We sought which of 9 crystals that contain carbon has a band gap of 3.0 eV, within 0.2 eV, calculating the band gap one candidate at a time with TASK in GPAW. The geometries were taken from earlier relaxations performed with PBE. Each candidate's mean atomic mass, known in advance, is listed below.

```
candidate    structure  mean atomic mass (u)
Si3SnC4           P3m1                    31
SiSnC2            P3m1                    43
SiC           wurtzite                    20
SrCN2             R-3m                    32
MgCN2             R-3m                    16
SnC               P3m1                    65
Si3PbC4           P3m1                    42
In2TeC             R3m                    92
HfC        zinc blende                    95
```

In earlier results for crystals that contain carbon, crystals with a higher mean atomic mass mostly had a smaller band gap, which guides the selection here.

For the first candidate, In2TeC, the calculation gives 0.0 eV. With the result below the target, we turned to SiSnC2, whose mean atomic mass of 43 u is lower, and found 1.7 eV. The value lies below the target, and the next candidate, SiC, has a lower mean atomic mass of 20 u. It yields 3.1 eV. With this result, the search has found the crystal it was looking for, after three runs.